Which biaxial strain in the (0001) plane gives Y2CoAgBi2 (R3m) the in-plane stress we want?

At which biaxial strain in the (0001) plane does the in-plane stress of Y2CoAgBi2 (R3m) reach 1.0 GPa, within 0.2 GPa? I answer this with MACE-MPA-0 calculations in MACE 0.3.16. You can choose among -2, -1, +1 and +2 %, since these are the settings at which runs can be done.

My first run, at -2 %, gives -2.5 GPa. The current result is too low. I use the fact that more stretching needs more tensile stress to choose the side, and run -1 %. The result is -1.2 GPa. According to a linear estimate from the last two runs, about +0.7 % should hit the target. The nearest available choice is +1 %. It yields 1.0 GPa. The result lies within the tolerance, so I am done after three runs.